Let's find, for Si3N4 (P6_3/m), the biaxial strain in the (10-10) plane at which the volume per atom is 10.39 Å³, allowing 0.02 Å³ either way. The calculations are done with PBEsol in VASP. Here the choice is fixed in advance: a run is possible at -2.25, -1.5, -0.75 and 0 % and at no other setting.

Our first run is at 0 %, and it returns 10.48 Å³. With the value too high, and given that stretching a crystal usually gives it more volume, the next setting to try is -1.5 %. It gives 10.28 Å³. A linear estimate from the last two runs points to about -0.67 %. Taking the nearest available setting, -0.75 %, we get 10.38 Å³. So we are within the tolerance of the target and can stop here.